Screening of crystals that contain hafnium for a target band gap

We searched 10 crystals that contain hafnium for a crystal whose band gap equals 1.79 eV to within 0.07 eV, calculating one candidate at a time with LDA in Quantum ESPRESSO. All crystal structures had been relaxed with PBE+D3(BJ) before these calculations. For all candidates, the mean atomic mass had been determined previously. The values are listed below.

```
candidate   structure  mean atomic mass (u)
HfTiTe2Se2       P2/m                 106.6
ZrHfS4           C2/m                  66.3
ZrHfNbTe6        P3m1                 125.4
HfS2           P6_3mc                  80.9
HfSn4S10        P-3m1                  64.9
HfReSe2S2        P3m1                  97.8
HfWSe3S          P3m1                 105.2
ZrHfSe2S2       P-3m1                  82.0
HfBrN            Pmmn                  90.8
HfTi3N4Cl4       Cmm2                  43.3
```

Earlier results for crystals that contain hafnium had shown a tendency for those with a higher mean atomic mass to have a smaller band gap, and the search made use of this.

The initial candidate, HfBrN (Pmmn), gave a band gap of 2.08 eV. The next candidate, HfWSe3S, was chosen for its higher mean atomic mass of 105.2 u, because the previous value was too high. It gave 0.00 eV. From the last two results, a straight line indicated a mean atomic mass of about 92.8 u. Of the crystals not yet calculated, HfReSe2S2 (97.8 u) was closest and gave 0.00 eV. The search ended without a match. From the results obtained and the rule that guided the search, the mean atomic mass of the wanted crystal was expected to lie between 90.8 u and 97.8 u, but none of the untried candidates fell in that range. The closest result was that of HfBrN (Pmmn), at 2.08 eV.